**Choosing the pressure at which HfCl3 (P6_3/mcm) attains a required change in volume per atom**

At which pressure does the change in volume per atom of HfCl3 (P6_3/mcm) reach −2.83 %, to within 0.30 %? Calculations with r2SCAN+D3(BJ) in GPAW are used to find out. The choice of settings is limited to 0.5, 1, 1.5 and 2 GPa, and no further values can be calculated.

The search starts at 1 GPa. The result there is −4.97 %. Too low, then. Since one run alone does not indicate the direction, we make a second at 1.5 GPa and obtain −6.78 %.

A straight line through the last two runs reaches the target at about 0.41 GPa. The nearest available setting is 0.5 GPa, which gives −2.74 %. Since this is close enough to −2.83 %, the search ends at this point.